The goal is a volume per atom of 12.730 Å³ for Sc5GaN6 (Amm2), with a tolerance of 0.010 Å³. We vary the biaxial strain in the (001) plane and calculate each case with PET-OMAD-S in UPET 0.3.1. Not every setting can be computed. The runs are limited to -1.5, -1, -0.5 and 0 %.

We start at 0 %. The result is 12.793 Å³. Here the result is too high. Since stretching a crystal usually gives it more volume, we can tell where to look rather than guess. The next run uses -0.5 %, and it yields 12.726 Å³. This meets the target of 12.730 Å³ within the tolerance. The search took two runs. If we interpolate between the runs, 12.730 Å³ is reached exactly at roughly -0.470 %.